The target is a band gap of 4.58 eV for SbAsI3Cl3 (single layer), with a tolerance of 0.01 eV. The setting varied is the share of Cl replaced by Br. Each run uses PBE0@PBE in GPAW 26.7.0. Before these calculations, all structures were relaxed with r2SCAN. Calculations are available only at 0, 33.3, 50, 83.3 and 100 %.

At 33.3 %, the first run gives 4.51 eV. The value so far is below the target. The direction of change is not yet known. A second run at 50 % gives 4.48 eV.

The value moved away from the target. So the search turns to 0 %, on the other side. The value there is 4.58 eV. The tolerance is met. The search took three runs in total.